At what biaxial strain in the (001) plane does the density of Ca2CoAg (P4/mmm) reach 4.84 g/cm³, within 0.01 g/cm³? Calculations with PBEsol in VASP answer this. The settings that can be computed are -2, -1, 0, +1 and +2 %.

The first run, at 0 %, gives 4.80 g/cm³. A value that is too low calls for a change of setting. It is known that stretching a crystal usually lowers its density. This points to -2 %. With -2 %, the value is 4.89 g/cm³. A straight line through the last two runs reaches the target at about -0.9 %. The nearest available setting is -1 %. It gives 4.84 g/cm³. The result meets the target within the tolerance. No further runs are needed.